The aim is to find, among 11 crystals of four elements, one with an effective hole mass of 0.61 mₑ to within 0.09 mₑ. I compute the effective hole mass for one candidate at a time using PBEsol in Quantum ESPRESSO 7.5. Earlier calculations give the band gap for each candidate, as summarised below.

| candidate | structure | band gap (eV) |
|---|---|---|
| TaNb2VO10 | Pm | 1.63 |
| Y2ScAl2N5 | R3m | 2.16 |
| SrTiSeO2 | Pmm2 | 1.19 |
| MgCd3Se2S2 | R3m | 0.79 |
| SrSc2ZrO6 | P2_1/c | 3.05 |
| ScGaIn2N4 | Pm | 0.95 |
| Cd2Pb3Te2S3 | R3m | 0.46 |
| Cs2IBrO6 | Cm | 3.08 |
| CsKB6H6 | F-43m | 4.52 |
| NbCu3Se3S | R3m | 1.35 |
| Zn2AlGa3O8 | R-3m | 2.82 |

Earlier results for crystals of four elements show that those with a larger band gap mostly have a larger effective hole mass. I use this trend to guide the choice of the next candidate. I start with TaNb2VO10, whose effective hole mass comes out as 2.26 mₑ. Since the value is too high, the next candidate should have a smaller band gap. I take Cd2Pb3Te2S3 (0.46 eV), which yields 0.49 mₑ. The last two results, joined by a straight line, place the target at a band gap of roughly 0.54 eV. I take MgCd3Se2S2, whose band gap of 0.79 eV is closest, and obtain 0.28 mₑ. The value for MgCd3Se2S2 runs against the expected trend, so I cannot rely on the band gap alone. With the result below the target, I move to SrTiSeO2, whose band gap of 1.19 eV is larger. The calculation gives 0.33 mₑ. With the result below the target, I move to NbCu3Se3S, whose band gap of 1.35 eV is larger. The calculation gives 0.56 mₑ. The value agrees with 0.61 mₑ within the tolerance, so this crystal is the answer to the search.